## Biaxial strain in the (0001) plane as a control parameter for the mean nearest-neighbour distance of CoNiMoSi3 (R3m)

For CoNiMoSi3 (R3m), the biaxial strain in the (0001) plane is sought at which the mean nearest-neighbour distance comes to 2.343 Å, with a tolerance of 0.001 Å. Each run is a PBEsol calculation in VASP 6.6.1. Calculations are available only at -0.8, 0, +0.8 and +1.6 %.

The initial run is made at −0.8 % and gives 2.315 Å. It is known that stretching a crystal usually moves its atoms apart. Given a result that is too low, the search continued with +0.8 %, which gave 2.336 Å.

From a linear estimate through the last two points, the target lies at about +1.33 %. The next run therefore uses +1.6 % and gives 2.343 Å. This satisfies the tolerance around the target 2.343 Å, and the search concludes after three runs.